Target defect formation energy within a set of point defects in crystals that contain carbon

Which of 9 point defects in crystals that contain carbon has a defect formation energy of 1.0 eV, within 0.1 eV? We calculate the defect formation energy for one candidate at a time, with PET-OMat-S in UPET. The outward shift of the neighbours of each candidate is known from earlier calculations:

```
candidate,crystal structure,defect,mean outward shift of neighbours (Å)
Zr5C2N3,R-3m,"C-on-N antisite (site 2 of 2), cell of 40 atoms",-0.009
Si2GeC,Cmm2,"Ge vacancy (site 2 of 2), cell of 31 atoms",-0.517
Nb6C5N,P-31m,"N-on-C antisite (site 3 of 3), cell of 36 atoms",0.010
Si4SnC5,P3m1,"Si-on-C antisite (site 4 of 5), cell of 40 atoms",0.220
ZrHfAl4C5,R3m,"Al vacancy (site 1 of 4), cell of 32 atoms",0.141
ZrHf4CN4,R3m,"N vacancy (site 1 of 4), cell of 29 atoms",0.060
MgAl2C2,P-3m1,"Mg-on-Al antisite, cell of 30 atoms",0.103
Hf5NbAl2C4,P3m1,"Al vacancy (next to 6 Al, 3 Hf and 3 Nb), cell of 35 atoms",-0.012
WMoC2,Pmm2,"C vacancy (next to 4 Mo and 2 W), cell of 31 atoms",0.015
```

For point defects in crystals that contain carbon, earlier results link a larger outward shift of the neighbours mostly to a higher defect formation energy. The next candidate is chosen accordingly.

Starting with the Si-on-C antisite in Si4SnC5, we obtain a defect formation energy of 3.4 eV. Too high. We move to a smaller outward shift of the neighbours and take the Al vacancy in Hf5NbAl2C4 (-0.012 Å), which gives 2.6 eV. Linear estimate from the last two results: outward shift of the neighbours about -0.476 Å. Nearest remaining: the Ge vacancy in Si2GeC, with -0.517 Å, giving 1.0 eV. This crystal is therefore the one looked for. Search complete after three runs.